Finding the pressure at which Y2CdSe4 (spinel) reaches a chosen lattice parameter a

This part asks at which pressure the lattice parameter a of Y2CdSe4 (spinel) comes to 11.406 Å, with a tolerance of 0.005 Å. To answer this, calculations were run with LDA in GPAW 26.7.0. Calculations can only be carried out at the following settings: 0, 0.5, 1, 1.5 and 2 GPa.

A first run is made at 2 GPa, and it gives 11.368 Å. The current result is too low. From physics it is known that pressure usually shortens the lattice parameters. Following this, the next run used 1 GPa and gave 11.422 Å.

A straight line through the last two runs reaches the target at about 1.30 GPa. The nearest setting available is 1.5 GPa, which gives 11.395 Å. In the end, no setting meets the tolerance. The target of 11.406 Å is bracketed by the neighbouring settings 1 GPa and 1.5 GPa, of which 1.5 GPa is closer, giving 11.395 Å. If the result changes linearly between them, the target would be reached at about 1.30 GPa.

The table below lists all the runs described above, in the order in which they were made.

| pressure (GPa) | a (Å) |
|---|---|
| 2 | 11.368 |
| 1 | 11.422 |
| 1.5 | 11.395 |